Which of the films that contain aluminium has the wanted ionisation energy

We're looking among 12 films that contain aluminium for one with an ionisation energy of 6.95 eV, give or take 0.09 eV. Each candidate is calculated with LDA in SIESTA, one after the other. One thing to keep in mind: the structures were relaxed beforehand with a different method, PBEsol. The table below lists the band gap for every candidate, taken from earlier calculations.

```
candidate           crystal structure    film  band gap (eV)
AlH3(010)                        Pnnm  11.0 Å           2.53
Al2TeC(11-20)                     R3m   7.2 Å           0.76
AlGaInAs3(11-20)                 P3m1   8.2 Å           1.10
AlGaInSb3(010)                   Imm2   4.4 Å           0.90
AlN(10-10)                   wurtzite  13.5 Å           2.83
Al4GaSb2As3(11-20)                R3m   8.3 Å           0.85
AlGaInN3(010)                      Cm  14.7 Å           1.37
Al2SbAs(11-20)                    R3m   8.4 Å           0.85
Al4GaSb5(11-20)                   R3m   8.7 Å           0.67
NbAlO4(010)                      Pnc2   9.2 Å           2.74
Al2O3(001)                       C2/m   5.5 Å           3.05
YAlO3(100)                       Pnma  10.7 Å           3.56
```

So for films that contain aluminium, the earlier results suggest a rule: when the band gap is larger, the ionisation energy is mostly higher too. We use that to pick candidates.

Let's begin with AlGaInAs3(11-20). Its ionisation energy is 5.21 eV.

Too low. We go to a larger band gap and take Al2O3(001), whose band gap is 3.05 eV. That gives 7.00 eV.

This is close enough to the target of 6.95 eV, so the search can stop with this crystal.